Here we search 10 crystals of space group Amm2 for one with a Debye temperature of 633 K, with a tolerance of 20 K. Each step is a PBEsol calculation in VASP for a single candidate.

Before starting, it helps to list what we already know: the mean atomic mass of every candidate.

| candidate | mean atomic mass (u) |
|---|---|
| HfTi3N2 | 58 |
| Y3BiSeSO4 | 65 |
| ZnCd3Se3S | 84 |
| BaSn2PbO6 | 68 |
| NaTa2AgO6 | 59 |
| MgV2ZnO6 | 29 |
| MgZnCd2Se4 | 79 |
| B4BiP3 | 43 |
| MgTaVO6 | 39 |
| AlB3P4 | 23 |

Earlier results for crystals of space group Amm2 show that those with a higher mean atomic mass mostly have a lower Debye temperature. We can use this to guide our choice. Our first calculation is for HfTi3N2, with a result of 560 K. The result is below the target. Following the rule of thumb, we move to a lower mean atomic mass and choose B4BiP3 (43 u), which gives 637 K. This crystal matches the target closely enough, and the search is complete.